Required pressure for a given density of TiN (rock salt)

I need the pressure at which TiN (rock salt) has a density of 5.447 g/cm³, with a tolerance of 0.006 g/cm³. To find it I ran PET-MAD-S 1.6 calculations in UPET 0.3.1 at several settings. My runs are limited to 0, 1.5, 3, 4.5 and 6 GPa.

The first run, at 0 GPa, gives 5.386 g/cm³. It is known that pressure raises the density. The value I have is too low, so I stepped to 1.5 GPa on the appropriate side and obtained 5.418 g/cm³. A straight line through the last two runs reaches the target at about 2.9 GPa. The nearest available setting is 3 GPa, which gives 5.449 g/cm³. This value is acceptable, and I stopped the search.

Below is a summary of each run mentioned so far, kept in the order they were made.

| pressure (GPa) | density (g/cm³) |
|---|---|
| 0 | 5.386 |
| 1.5 | 5.418 |
| 3 | 5.449 |